# Which pressure gives Sb4Te3S3 (C2/m) the wanted lattice parameter a

Question: which pressure brings the lattice parameter a of Sb4Te3S3 (C2/m) to 19.8794 Å, within 0.0300 Å? Method: PBE+D3(BJ) in VASP 6.6.1. The choice of setting is limited to 0, 1, 2 and 3 GPa.

The search starts at 0 GPa. The result there is 20.1349 Å.

The last result was too high. The choice of the next setting follows from the fact that pressure usually shortens the lattice parameters. That setting is 1 GPa. It yields 19.8785 Å. This lies close enough to the target of 19.8794 Å. The search stops after two runs.